The task is to find, among 12 crystals of four elements, one whose effective hole mass equals 1.186 mₑ within 0.050 mₑ. Calculations with LDA in GPAW are done one candidate at a time.

The band gap of each candidate is known from earlier calculations. The values are listed below.

| candidate | structure | band gap (eV) |
|---|---|---|
| TiGeSn2O8 | Cmm2 | 1.86 |
| Cs2Pb2Br3Cl3 | Cm | 1.43 |
| Mg6Te2SeS3 | P3m1 | 1.34 |
| AlGa2As2P | I-4m2 | 1.29 |
| Ca4SiI3Br | P-43m | 0.53 |
| CuBiPCl | P3m1 | 0.31 |
| GaBAsP | R3m | 0.50 |
| AlGa2InAs4 | P-4m2 | 0.43 |
| Sr3Ti2PbO9 | P-3m1 | 2.70 |
| Mg6Te3SeS2 | Cm | 1.99 |
| Na2SrGeS4 | I-42m | 2.33 |
| Mg4SiGe3N8 | P1 | 3.38 |

Among crystals of four elements, a larger band gap mostly goes with a larger effective hole mass. We use this to guide the search.

First, GaBAsP is calculated. Its effective hole mass is 0.220 mₑ. The value is too low. A larger band gap is called for, so Na2SrGeS4 comes next (2.33 eV). The result is 1.172 mₑ. This is the crystal we were looking for.